## Search among crystals of space group Cm for a target minimum direct gap

Which of 12 crystals of space group Cm has a minimum direct gap of 2.236 eV, within 0.100 eV? The minimum direct gap is calculated with PBE in ABINIT 10.8.3, one candidate at a time.

Earlier calculations provide the formation energy listed below for each candidate.

```
candidate   formation energy (eV/atom)
YAlInN3                        -0.8135
Zn2Al3GaO8                     -2.2168
Ga2B3P2N3                      -0.2988
ZnCd3Te4                       -0.4477
Ge4SN4O                        -0.3156
NaZrTiBiO6                     -2.4293
ScGa2InO6                      -2.0729
Y2AlBN4                        -1.0449
AlB5P6                         -0.2932
AlGaInAs3                      -0.3343
AlGa3O6                        -2.0909
Sc2SiGeO7                      -2.8169
```

The choice is guided by earlier results for crystals of space group Cm: a higher formation energy usually comes with a smaller minimum direct gap.

The first candidate is NaZrTiBiO6, with a minimum direct gap of 3.221 eV. Too high. Next is a crystal with a higher formation energy: ScGa2InO6, at -2.0729 eV/atom. It gives 1.934 eV. The last two results, joined by a straight line, suggest a formation energy of about -2.1565 eV/atom. The nearest candidate still available is Zn2Al3GaO8 at -2.2168 eV/atom. It gives 2.286 eV. This meets the target within the tolerance, so the search ends here with this crystal.